**Finding the pressure that gives Zr3TiO8 (P-4m2) a chosen lattice parameter a**

Task: find the pressure that gives Zr3TiO8 (P-4m2) a lattice parameter a of 3.4937 Å, within 0.0020 Å. The answer comes from PBEsol calculations done in VASP 6.6.1. A run can be set up at 0, 2.5, 5, 7.5 and 10 GPa, but not at any other setting.

The first setting is 0 GPa, and it gives 3.5372 Å. The current result is too high, and pressure usually shortens the lattice parameters. The search therefore continues with 5 GPa, which gives 3.5145 Å.

A straight line through the last two points crosses the target at about 9.6 GPa. Of the available settings, 10 GPa is nearest. It gives 3.4937 Å. That meets the target within the tolerance, so the search finishes with three runs.